Determination of the strain along [11-20] under uniaxial stress at which Zr4ZnGeC2 (P-6m2) attains a prescribed uniaxial stress

It is asked at which strain along [11-20] under uniaxial stress the uniaxial stress of Zr4ZnGeC2 (P-6m2) reaches 3.94 GPa, within 0.50 GPa. The question is answered by calculations with PBE in VASP. The settings open to calculation are restricted to -2.4, -1.2, +1.2 and +2.4 %.

A first calculation is made at −2.4 %, giving −4.81 GPa. Because the current result is too low and more stretching needs more tensile stress, the search proceeds to +1.2 %. The value found there is 2.11 GPa. From a straight line through the two most recent results, the target is expected at about +2.2 %. At +2.4 %, the closest setting available, 4.26 GPa is obtained. With this result the target of 3.94 GPa is reached within the tolerance, and the search is ended.

The following table records all of the runs described above, in chronological order.

<table>
<tr><th>strain (%)</th><th>uniaxial stress (GPa)</th></tr>
<tr><td>−2.4</td><td>−4.81</td></tr>
<tr><td>1.2</td><td>2.11</td></tr>
<tr><td>2.4</td><td>4.26</td></tr>
</table>